Runs with HSE06 in the unnamed code are made on 14 crystals that contain molybdenum, one candidate at a time, to find one with a density of states near the Fermi level of 0.352 states/eV per atom to within 0.020 states/eV per atom.

Earlier calculations give the following values of volume per atom for the candidates.

```
candidate         volume per atom (Å³)
MoB (Cmcm)                        10.1
TaMo3N4 (P-3m1)                   10.0
WMoSi4 (P4/mmm)                   13.3
WMoSi2C4 (P3m1)                   11.4
Mo3Si (Pm-3n)                     14.3
MoC (P6_3/mmc)                    10.2
NbW4Mo (C2/m)                     16.0
Nb5Mo3 (P4/mmm)                   16.7
VMo2 (I4/mmm)                     14.5
HfMoSi2C4 (P3m1)                  12.2
Nb2Co3Mo (R-3m)                   13.4
WMo3 (Immm)                       15.5
ZrTiMoN3 (Imm2)                   10.3
Ru2WMo (P4/mmm)                   14.4
```

The choice is steered by earlier results for crystals that contain molybdenum, in which volume per atom and density of states near the Fermi level mostly rise together, a larger volume per atom going with a higher density of states near the Fermi level.

1. Starting with WMoSi2C4: 0.267 states/eV per atom.
2. Since that is too low, HfMoSi2C4 is run next for its larger volume per atom (12.2 Å³). It gives 0.196 states/eV per atom.
3. HfMoSi2C4 went the wrong way, contrary to the rule of thumb. Clearly volume per atom does not settle the matter on its own, and we carry on. As the result is below the target, the next candidate should have a larger volume per atom. Mo3Si, at 14.3 Å³, comes out at 0.342 states/eV per atom.

That is the one. Three runs in all.